Our task is to find a crystal. It should have a density of 3.62 g/cm³, within 0.30 g/cm³. The candidates are 13 crystals that contain titanium, and we calculate them one by one with r2SCAN in the unnamed plane-wave code. We already know the mean atomic mass of each candidate. They are shown in the table below.

```
candidate,mean atomic mass (u)
TiMoN (R3m),52.61
TiSiC2 (R3m),24.99
Ti2PtMoSi4 (Pm),62.39
TiAgPt2 (P-6m2),136.47
TiVSiGe (Cmm2),49.88
Ti2CuAg (P4/mmm),66.79
La2TiNiO6 (Fm-3m),48.04
TiPN3 (Amm2),24.17
Ti4CN2 (I4/mmm),33.07
ZrTi2WC4 (I-4m2),52.36
HfTi2PbO6 (P4/mmm),57.74
HfTiS4 (P2_1/m),59.10
TiWN2 (P-6m2),64.93
```

For crystals that contain titanium, a higher mean atomic mass mostly goes with a higher density. Earlier results show this. It helps us pick the next candidate.

1. The search starts at HfTiS4. There the density is 5.17 g/cm³.
2. The result is above what we want. We turn to TiVSiGe, which has a lower mean atomic mass of 49.88 u. Its calculation gives 5.78 g/cm³.
3. The result for TiVSiGe moved away from the target. This goes against the rule of thumb. So the mean atomic mass is not all that counts. We continue the search. We need a lower value and therefore a lower mean atomic mass. The next candidate, Ti4CN2 (33.07 u), yields 5.00 g/cm³.
4. This result is too high. So we pick a crystal with a lower mean atomic mass. We choose TiPN3, whose mean atomic mass is 24.17 u. It gives 3.15 g/cm³.
5. A straight line through the last two results puts the target at a mean atomic mass of about 26.43 u. Of the remaining candidates, TiSiC2 comes nearest (24.99 u), and it gives 3.54 g/cm³.

This crystal fits. The search is over.